The aim of this part was to find the strain along [001] under uniaxial stress at which the volume per atom of Sc2O3 (C2/m) reached 11.04 Å³, within 0.01 Å³. To answer this, calculations were run with PBEsol in VASP. The only settings at which runs could be carried out were 0, +1.5, +3 and +4.5 %.

The first run, at 0 %, gave 10.97 Å³. At this point the value was too low. From physics, stretching a crystal usually gives it more volume. Following this, +1.5 % was run next and gave 11.05 Å³. This met the target of 11.04 Å³ within the tolerance, so the search was complete. By interpolating between the runs, I estimated that exactly 11.04 Å³ would be reached at about +1.31 %.